### Finding the biaxial strain in the (100) plane at which MnFeCoPt (Pmmm) reaches a target density

To locate the biaxial strain in the (100) plane at which MnFeCoPt (Pmmm) attains a density of 12.56 g/cm³ within 0.01 g/cm³, we performed PBEsol calculations in VASP 6.6.1 at several settings. Runs are available at -1, -0.5, 0, +0.5 and +1 % and at no other setting.

The search opens with a run at 0 %, which gives 12.63 g/cm³.

As the current result is too high and stretching a crystal usually lowers its density, the search continues on the side this indicates, with +0.5 %. That run gives 12.56 g/cm³. The target of 12.56 g/cm³ is thus met within the tolerance, which concludes the search.